# Adjustment of the biaxial strain in the (0001) plane for a chosen density of WSeS (P-6m2)

Calculations with tblite 0.8.0 at the GFN1-xTB level were used to find the biaxial strain in the (0001) plane for which the density of WSeS (P-6m2) lies within 0.02 g/cm³ of 8.79 g/cm³. I could run the calculations only at the following settings: 0, +0.8, +1.6 and +2.4 %.

I began at +0.8 %, which gave 9.03 g/cm³.

The last result was too high, and because stretching a crystal usually lowers its density, the following run used +2.4 %. It returned 8.79 g/cm³. Since this value lies within the tolerance, no further runs were needed, and the search took two runs in total.